Determination of the strain along [0001] under uniaxial stress that yields a target density in Mn3Al3Ir2 (P-6m2)

The aim is to identify the strain along [0001] under uniaxial stress for which Mn3Al3Ir2 (P-6m2) exhibits a density of 8.535 g/cm³ within 0.010 g/cm³. The calculations employ SevenNet-0 as implemented in SevenNet. Calculations could be carried out only at -2, -1, 0, +1 and +2 %.

The first run, at 0 %, gives 8.428 g/cm³. The value obtained so far is too low. Since stretching a crystal usually lowers its density, the next run used -2 %, which gave 8.528 g/cm³. The value thus meets the target of 8.535 g/cm³ within the stated tolerance, and the search ends here after two runs.